## Determination of the thickness of a film with (110) faces yielding a specified minimum direct gap for GaSb (zinc blende)

A minimum direct gap of 1.30 eV, within 0.04 eV, was sought for GaSb (zinc blende) by varying the thickness of a film with (110) faces. All runs were performed with PBE in GPAW. Runs are restricted to the settings 4.4, 8.8, 13.2 and 17.6 Å.

A first run was made at 17.6 Å and gave 0.41 eV. With the first run placed at the end of the range and its value found to be too low, the settings on one side were excluded. The calculation at 8.8 Å followed and gave 0.87 eV. Since the last step approached the target without reaching it, the setting was moved further, to 4.4 Å, yielding 1.29 eV. This result is within the tolerance, so the search was concluded.